The question is which of 8 crystals of space group F222 that contain arsenic reaches a volume per atom of 16.55 Å³, within 0.30 Å³. Each candidate is calculated in turn, with PBEsol in VASP. The mean atomic mass is already known for each candidate:

```
candidate	mean atomic mass (u)
ScTaGa2As2	85.9
AlIn2Sb2As	95.8
AlGa2Sb2As	80.8
YTaGa2As2	93.2
CdHgAs4	102.1
ScTaIn2As2	100.9
ScTaAl2As2	71.6
ScTaCd2As2	100.1
```

Earlier results for crystals of space group F222 that contain arsenic show a trend. Those with a higher mean atomic mass mostly have a larger volume per atom. This guides the choice of candidates. Start with AlIn2Sb2As. The run gives 23.98 Å³. This is too high. The next choice is ScTaAl2As2, whose mean atomic mass is lower, at 71.6 u. It gives 16.66 Å³. It meets the target of 16.55 Å³ within the tolerance. The search stops after two runs.